### The biaxial strain in the (001) plane that brings Al2InAs2N (I-4m2) to a chosen density

The goal is to find the biaxial strain in the (001) plane at which the density of Al2InAs2N (I-4m2) comes to 4.73 g/cm³, give or take 0.01 g/cm³. The tool for this is r2SCAN, run in GPAW. Runs were possible at a fixed set of values, namely -1, 0, +1 and +2 %.

The search begins at +1 %, which gives 4.77 g/cm³. The value stands too high at this point. Because stretching a crystal usually lowers its density, the right move is clear. The search goes to +2 %. There it finds 4.73 g/cm³. It lies within the tolerance of the target. No further run is needed.